# Effect of share of S replaced by Se on the maximum zone-centre vibration frequency of SrS (rock salt), with a target value in view

At which share of S replaced by Se does the maximum zone-centre vibration frequency of SrS (rock salt) reach 147 cm⁻¹, within 3 cm⁻¹? I answer this with PBEsol calculations in VASP 6.6.1. I can run calculations only at the following settings: 0, 25, 50, 75 and 100 %.

Starting at 0 %, I get 218 cm⁻¹.

My first run used the setting at one end of the range, and its result came out too high. That leaves only settings on one side, so I ran 50 % next, which gives 184 cm⁻¹.

The last step went the right way but not far enough, so I go on to 100 %. It gives 149 cm⁻¹.

This meets the target within the tolerance, which ends the search after three runs.